**Tuning the lattice parameter b of NaNO2 (Imm2) by pressure**

The lattice parameter b of NaNO2 (Imm2) should come to 5.38 Å, within 0.01 Å. The pressure that achieves this is sought with PET-OMat-S in UPET 0.3.1. At 0, 2.5, 5 and 10 GPa a run is possible, and at no other setting.

At 2.5 GPa, the first result is 5.44 Å. The value so far is too high. Since pressure usually shortens the lattice parameters, the next setting is 10 GPa. It gives 5.36 Å.

With the target bracketed by 2.5 GPa and 10 GPa, 5 GPa is tried next. Result: 5.41 Å. No setting hits the target. 5 GPa and 10 GPa are neighbours, and 5.38 Å lies between their results, but neither result is within the tolerance. Closest is 10 GPa, with 5.36 Å. A straight line between the two reaches 5.38 Å at about 8.0 GPa.